The task is to find the strain along [110] under uniaxial stress that brings the maximum zone-centre phonon frequency without LO shift of ZrSO (P4/nmm) to 610.0 cm⁻¹. A deviation of up to 2.0 cm⁻¹ is accepted. We use PET-OMAD-S in UPET. The calculations can be done at -3, -2, -1 and 0 % only.

A first run at 0 % gives 566.5 cm⁻¹. The search started from an extreme setting. That run gave a value that was too low. All remaining settings therefore lie on one side. The next choice was −2 %, which gave 595.3 cm⁻¹.

The last two runs suggest, on a straight line, about −3.0 %. So the next run is at −3 %, the nearest setting. It gives 611.0 cm⁻¹. This is close enough to the target of 610.0 cm⁻¹. The search stops here.